Determining the biaxial strain in its plane that yields a target maximum zone-centre phonon frequency without LO shift in WSeS (single layer)

For WSeS (single layer), the biaxial strain in its plane is to be found at which the maximum zone-centre phonon frequency without LO shift equals 414.54 cm⁻¹ within 0.80 cm⁻¹. To this end, a series of calculations is performed in VASP with r2SCAN. Runs were possible at -2, -1, 0, +1 and +2 % only, and the discussion below is confined to these settings.

A first run is made at +2 %, yielding 410.40 cm⁻¹. An extreme setting was chosen for the first run, and the result falls short of the target. Consequently the search is confined to one side of the range. The next run, at +1 %, returns 414.86 cm⁻¹. The result agrees with the target of 414.54 cm⁻¹ to within the tolerance, so no further runs are required. Interpolation between the calculated points indicates that exactly 414.54 cm⁻¹ would correspond to a setting of about +1.07 %.